## Finding a set density among crystals that contain calcium

Target: a density of 12.5 g/cm³, within 0.1 g/cm³. Candidates: 11 crystals that contain calcium. Each is calculated in turn with PBE in Quantum ESPRESSO.

Known mean atomic mass for each candidate:

| candidate | structure | mean atomic mass (u) |
|---|---|---|
| K2CaIN | P4/mmm | 52 |
| Ca2MgMoO6 | I4/m | 30 |
| SrCaLi8B4O12 | P2/m | 16 |
| CaZrSi2Sb2 | Imm2 | 72 |
| Ca4B3SbO10 | Cm | 26 |
| CaLi | CsCl type | 24 |
| CaMgPI | R3m | 56 |
| BaCaSeO | P4/mmm | 68 |
| CaS | P6_3/mmc | 36 |
| CaPt6PbO8 | Pm-3 | 97 |
| CaSi2 | P4_132 | 32 |

Among crystals that contain calcium, those with a higher mean atomic mass mostly have a higher density. The search uses this.

Run 1 is CaS. Its density comes out as 2.1 g/cm³.

Too low. Next is a crystal with a higher mean atomic mass, CaPt6PbO8 at 97 u. Result: 12.5 g/cm³.

That matches 12.5 g/cm³. Search done after two runs.